Calculations with PBEsol in VASP 6.6.1 are used to determine the biaxial strain in the (10-10) plane at which the density of Ni (hcp) equals 9.48 g/cm³, within a tolerance of 0.01 g/cm³. Calculations can be carried out only at the following settings: -3, -2, -1 and 0 %.

Starting at 0 %, the value comes out as 9.38 g/cm³. It is known that stretching a crystal usually lowers its density. With the present value too low, the search therefore continues with −1 %, and the result is 9.48 g/cm³. With this value the target of 9.48 g/cm³ is met within the tolerance, and the search is finished.